Dependence of the band gap of SiO2 (Pna2_1) on thickness of a film with (010) faces

The thickness of a film with (010) faces at which SiO2 (Pna2_1) attains a band gap of 3.694 eV, within 0.010 eV, is sought through calculations with PBE in VASP 6.6.1. Values exist only at 7.1, 10.7, 14.2 and 17.8 Å, with no intermediate settings.

A first calculation at 17.8 Å yields 3.780 eV.

The next run uses 14.2 Å and gives 3.750 eV. It lies on the only remaining side, because the first run, at an extreme setting, was too high.

The last step went the right way but not far enough, so 10.7 Å is next, giving 3.697 eV.

As this lies within the tolerance, no further runs are needed. The search took three runs.